## A target surface energy among films with (10-10) faces that contain titanium

The search covers 12 films with (10-10) faces that contain titanium and seeks a surface energy of 1.844 J/m², within 0.060 J/m². Each step is one PET-OMat-S calculation in UPET.

The mean nearest-neighbour distance of each candidate is known from earlier calculations and listed below.

```
candidate,crystal structure,film,mean nearest-neighbour distance (Å)
TiTa2C3(10-10),P-3m1,8.1 Å,2.071
TiNb3Al2Ru6(10-10),P-3m1,3.8 Å,2.505
Ti2CN(10-10),P-3m1,10.4 Å,2.103
HfTiC2(10-10),R-3m,3.7 Å,2.091
TiAl(10-10),P-3m1,10.2 Å,2.762
Ti(10-10),hcp,12.7 Å,2.856
TiReSi(10-10),P-62m,19.5 Å,2.508
TiNbAlC(10-10),P-3m1,8.0 Å,2.268
TiCrSb2(10-10),P-3m1,10.5 Å,2.729
TiNbN2(10-10),P-3m1,5.0 Å,2.070
TiTaC2(10-10),R-3m,3.6 Å,2.073
TiAl3Ni2(10-10),P-3m1,9.7 Å,2.476
```

For films with (10-10) faces that contain titanium, a larger mean nearest-neighbour distance has mostly gone with a lower surface energy in earlier results, and the choice follows this.

1. Starting with TiNbAlC(10-10), the calculation gives 2.521 J/m².
2. The value exceeds the target, so the choice moves to a larger mean nearest-neighbour distance. TiReSi(10-10) (2.508 Å) gives 2.648 J/m².
3. Against the rule of thumb, the result for TiReSi(10-10) lies further from the target. Mean nearest-neighbour distance alone does not decide the outcome, and the search goes on. To lower the result, the next crystal has a larger mean nearest-neighbour distance: Ti(10-10), 2.856 Å, giving 1.812 J/m².

This is the crystal sought, and the search stops here after three runs.